**Looking through films with (100) faces for the required ionisation energy**

Among 12 films with (100) faces, I am looking for one with an ionisation energy of 4.1 eV, within 0.1 eV. I calculate the ionisation energy one candidate at a time with PBEsol in GPAW. Earlier calculations already provide the band gap of each candidate. I list these values here.

```
candidate       crystal structure                   film  band gap (eV)
SiGeSn(100)                  Imm2        8.2 Å, H-capped          0.874
LiBeAs(100)                P4/nmm                 14.9 Å          1.174
Si5C(100)                   I-4m2        3.6 Å, H-capped          0.825
Cd2SiSnP4(100)                I-4                 11.5 Å          0.870
Sr2TiSnO6(100)               I4/m                  5.6 Å          3.112
ZrSe2(100)                 Pca2_1                 13.3 Å          0.784
GaInTe5(100)                  I-4                 11.9 Å          0.971
SiGe2(100)                   C2/m       11.9 Å, H-capped          0.889
Hf2Ti2SO7(100)                  –  8 Å, S at the surface          2.839
HfSnO4(100)                  Cmmm                 13.6 Å          1.491
Zn2CdSeS2(100)              I-4m2                  9.9 Å          1.712
ZrO2(100)                  P2_1/c                 10.1 Å          3.470
```

I used a trend from earlier results for films with (100) faces. Those with a larger band gap mostly also have a higher ionisation energy.

The first calculation, for Cd2SiSnP4(100), gives 5.1 eV. Above target, so the next candidate is ZrSe2(100), with a smaller band gap of 0.784 eV. It gives 4.1 eV. With this result, I have found the crystal I was looking for, after two runs.